The search covers 10 crystals that contain niobium, looking for a maximum zone-centre phonon frequency without LO shift of 682 cm⁻¹ within 20 cm⁻¹, and each candidate is calculated individually with PET-OMat-S in UPET.

Here are the values of volume per atom for the candidates, all from earlier calculations:

```
candidate	structure	volume per atom (Å³)
NbCr3C4	C2/m	9.40
TiNbN2	P3m1	12.83
Cs3NbAl2B3	P-62m	26.12
TiTa3Nb2C3	Cm	13.93
ScNbSi4	I4/mmm	17.68
NbV	P2_1/m	16.03
TaNb4N5	P-6m2	11.07
Nb4Se3S	P-6m2	17.59
Nb2SiC	Pmmn	14.41
TiTaNb2Co4	Amm2	13.99
```

Earlier results for crystals that contain niobium show that those with a larger volume per atom mostly have a lower maximum zone-centre phonon frequency without LO shift, which helps guide the choice of the next candidate. The first candidate is TaNb4N5, and its maximum zone-centre phonon frequency without LO shift comes out at 648 cm⁻¹. The result is too low, so a crystal whose volume per atom is smaller comes next. That is NbCr3C4 (9.40 Å³), which gives 693 cm⁻¹. That does it: NbCr3C4 gives 693 cm⁻¹, found in two runs.